At which biaxial strain in the (0001) plane does the maximum zone-centre phonon frequency without LO shift of HfMoN2 (P-6m2) reach 687 cm⁻¹, within 7 cm⁻¹? Calculations with PBE in VASP answer this. Calculations are available only at -4.5, -3, -1.5 and 0 %.

The search begins at 0 %, giving 588 cm⁻¹. The first run sat at one end of the settings and fell short of the target. Only one side is left to search, so −3 % comes next, with 687 cm⁻¹. This meets the target within the tolerance, and no further runs are needed.